## Finding the strain along [001] under uniaxial stress at which GeO2 (rutile) reaches a target volume per atom

To answer at which strain along [001] under uniaxial stress the volume per atom of GeO2 (rutile) reaches 9.552 Å³ within 0.005 Å³, runs with PBE in Quantum ESPRESSO are carried out. Within this work, runs are possible at -4.5, -3, -1.5 and 0 % and at no other settings.

With 0 % as the first setting, the result is 9.624 Å³.
It is known that stretching a crystal usually gives it more volume. With the present value too high, the next run therefore uses −1.5 %, which yields 9.589 Å³.
A straight line through the last two runs reaches the target at about −3.1 %. The nearest available setting is −3 %, and it gives 9.554 Å³.
Here the tolerance is met, and the search stops after three runs in total.